The aim is to find, among 16 crystals of space group R3m, a crystal whose band gap is 2.179 eV to within 0.100 eV. Each candidate is calculated in turn with PBE0 using VASP. Before these calculations, all structures had been relaxed with PBEsol. The table below gives the mean atomic mass of each candidate, which is already available.

```
candidate,mean atomic mass (u)
CaTiO3,27
GePb4Te4Se,149
Zn3BeS4,42
CdPbSeS,108
Al4AsP3,34
SrTiO3,37
NaCSN,20
MgTiO3,24
AlInAsP,62
GeSiC2,31
BaTiO3,47
Cs4NaLiCo2F12,45
Si11Ge3,38
Cd2TeSe,108
GaInAsP,73
Al3Ga2SbAs4,64
```

In earlier results for crystals of space group R3m, those with a higher mean atomic mass have mostly had a smaller band gap, and this guides the choice here.

Zn3BeS4 was calculated first and gives a band gap of 4.597 eV.

That is too high, so the next candidate should have a mean atomic mass that is higher: CdPbSeS, with 108 u. It gives 1.771 eV.

As the result lies below the target, the search continues with GaInAsP, where the mean atomic mass is lower at 73 u, and obtains 1.308 eV.

The result for GaInAsP moved away from the target, against the rule of thumb, so the mean atomic mass is evidently not all that matters. The search continues regardless. Being too low, this calls for a candidate with a mean atomic mass that is lower. BaTiO3, at 47 u, gives 4.536 eV.

A straight line through the last two results puts the target at a mean atomic mass of about 66 u. Of the remaining candidates, Al3Ga2SbAs4 comes closest at 64 u, and it gives 1.757 eV.

A linear estimate from the last two results points to a mean atomic mass of roughly 61 u. The nearest remaining crystal is AlInAsP (62 u), and its result is 2.221 eV.

That matches the target of 2.179 eV, and the search ends after six runs.